Screening crystals that contain arsenic by maximum zone-centre phonon frequency without LO shift

The task is to find which of 13 crystals that contain arsenic has a maximum zone-centre phonon frequency without LO shift of 312 cm⁻¹, give or take 20 cm⁻¹. Each candidate is calculated in turn with SevenNet-0, using SevenNet. The table below gives the bulk modulus for each candidate, taken from earlier calculations.

| candidate | structure | bulk modulus (GPa) |
|---|---|---|
| SrMnAgAs2 | I-4m2 | 56 |
| Al3BSb2As2 | Pmm2 | 67 |
| Al5Sb2As3 | Imm2 | 59 |
| CaInAsO | P6_3mc | 43 |
| Al2In2SbAs3 | R3m | 51 |
| Al2In2BiAs3 | R3m | 47 |
| Ga5SbAs4 | R3m | 52 |
| EuFe2AsP | I4mm | 68 |
| Ga6AsN5 | P31m | 107 |
| Li2NbAsO6 | R3 | 72 |
| Al6SbAs2P3 | C2 | 79 |
| Li3AsO4 | I4/mmm | 90 |
| In8Sb3As2P3 | Pm | 41 |

Previous results for crystals that contain arsenic point to a pattern. Those with a higher bulk modulus tend to have a higher maximum zone-centre phonon frequency without LO shift, and this pattern steers the search. We start with SrMnAgAs2. Its maximum zone-centre phonon frequency without LO shift is 164 cm⁻¹. Since the value falls short, the search moves to Li2NbAsO6, whose bulk modulus of 72 GPa is higher. It gives 706 cm⁻¹. A straight line through the last two results puts the target at a bulk modulus of about 60 GPa. Of the candidates left, Al5Sb2As3 comes nearest (59 GPa), and it gives 316 cm⁻¹. This is close enough to the target of 312 cm⁻¹, so this crystal is the one the search was looking for, found after three runs.